Among 14 indium-doped crystals that contain sulfur, I look for a substitution energy of 5.5 eV within 0.2 eV. Each candidate is calculated in turn with PBE+D3(BJ) in VASP. Earlier calculations give the change in volume per atom for each candidate, as summarised below.

```
candidate,crystal structure,defect,change in volume (%)
ZrSn2Se5S,P3m1,"In-doped, cell of 36 atoms",-0.232
TiSnS4,P-3m1,"In-doped, cell of 24 atoms",1.158
ZrSnSeS3,P3m1,"In-doped, cell of 24 atoms",-1.617
SnS2,CdI2 type,"In-doped, cell of 27 atoms",-2.126
Hf3ReS8,P-6m2,"In-doped, cell of 36 atoms",-0.278
TaWSe2S2,P-6m2,"In-doped, cell of 24 atoms",2.366
WMoSe3S,P3m1,"In-doped, cell of 24 atoms",3.384
WMo3S8,Pmm2,"In-doped, cell of 24 atoms",3.525
W4Se7S,P3m1,"In-doped, cell of 36 atoms",2.202
WMoS4,Pmma,"In-doped, cell of 24 atoms",3.485
NbW2MoS8,P3m1,"In-doped, cell of 36 atoms",2.195
W2SeS3,P3m1,"In-doped, cell of 24 atoms",3.514
TaWS4,P-6m2,"In-doped, cell of 24 atoms",2.168
TiMoSe2S2,P-6m2,"In-doped, cell of 24 atoms",2.444
```

Earlier results for indium-doped crystals that contain sulfur show that those with a larger change in volume per atom mostly have a higher substitution energy. I use this trend to guide the choice of the next candidate.

A first calculation for In-doped W2SeS3 yields 5.0 eV.

Too low. A crystal with a larger change in volume per atom comes next, namely In-doped WMo3S8 at 3.525 %, which gives 5.6 eV.

This crystal is the one sought, as its value is close enough to 5.5 eV to meet the tolerance.